We look for a Debye temperature of 596.1 K, within 20.0 K, among 17 crystals of space group I4_1/amd, calculating one candidate at a time with PBEsol in VASP. Each candidate's volume per atom is known from earlier calculations and is shown below.

| candidate | volume per atom (Å³) |
|---|---|
| ScInN2 | 11.9 |
| ZrCO4 | 9.3 |
| LuVS4 | 22.4 |
| ZnCdO2 | 11.5 |
| LiTiO2 | 8.5 |
| YInN2 | 13.5 |
| ScSbO4 | 13.0 |
| SiSn2 | 22.9 |
| LaVO4 | 14.9 |
| YScN2 | 12.8 |
| YVO4 | 13.1 |
| HfGeO4 | 11.5 |
| SrSi2 | 22.1 |
| ZrSiS4 | 20.8 |
| LuVO4 | 12.4 |
| LaSi2 | 21.0 |
| YTaO4 | 14.5 |

Earlier results for crystals of space group I4_1/amd show that those with a larger volume per atom mostly have a lower Debye temperature. We use this to guide the choice.

We start with YTaO4. Its Debye temperature comes out as 355.0 K. Since the value is too low, the next candidate has a smaller volume per atom: LiTiO2 with 8.5 Å³, giving 913.3 K. Draw a straight line through the last two results: it reaches the target at a volume per atom of about 11.9 Å³. Among those left, ScInN2 with 11.9 Å³ is nearest. Its result is 605.1 K. So this is the crystal we wanted, found after three runs.